### Finding the pressure at which GaBSbP (P3m1) reaches a target volume per atom

At which pressure does the volume per atom of GaBSbP (P3m1) reach 18.399 Å³, within 0.050 Å³? Calculations with PBEsol in VASP should answer this. Only a fixed set of settings can be run here: 0, 1.5, 3 and 6 GPa.

The first run, at 0 GPa, gives 18.998 Å³. So far the result is too high. We know that pressure lowers the volume per atom. That points to 1.5 GPa, which gives 18.700 Å³.

The last two runs, joined by a straight line, point to about 3.0 GPa. So the next run is at 3 GPa, the nearest setting available, and it gives 18.424 Å³. That matches 18.399 Å³ within the tolerance, so no more runs are needed.